Finding a target Debye temperature within crystals that contain nickel

The search covers 12 crystals that contain nickel. Goal: a Debye temperature of 418.9 K, within 10.0 K. Each candidate is run separately with PBEsol in VASP. For each candidate, earlier calculations have already given the volume per atom:

```
candidate             volume per atom (Å³)
MnNi3 (Cu3Au type)                    10.8
Ni4SiGeO8 (F-43m)                      9.5
YNiBi (half-Heusler)                  21.7
NiCuSb2 (P-3m1)                       17.9
NiPtSi2 (Pmn2_1)                      13.4
NiIr3 (P-6m2)                         13.3
NiGe (CsCl type)                      12.6
SrTaNiAs2 (I-4m2)                     20.1
LuNi2Ge2 (I4/mmm)                     15.2
Co2NiIr (P4/mmm)                      11.4
TaNi3 (I4/mmm)                        11.9
Al2NiPt (P4/mmm)                      13.0
```

In earlier results on crystals that contain nickel, volumes per atom and Debye temperatures mostly move in opposite directions: a larger volume per atom, a lower Debye temperature. That guides the choice. First up: Ni4SiGeO8. Result: 594.5 K. Too high. A crystal with a larger volume per atom comes next: LuNi2Ge2, at 15.2 Å³. It gives 300.2 K. Joining the last two results by a straight line points to a volume per atom of roughly 12.9 Å³. Al2NiPt lies nearest with 13.0 Å³ and yields 342.5 K. Below target, so MnNi3 is chosen for its smaller volume per atom of 10.8 Å³. It yields 518.6 K. Linear estimate from the last two results: a volume per atom near 12.0 Å³. Of the remaining candidates, TaNi3, at 11.9 Å³, comes nearest. Result: 421.4 K. This is the crystal that was looked for.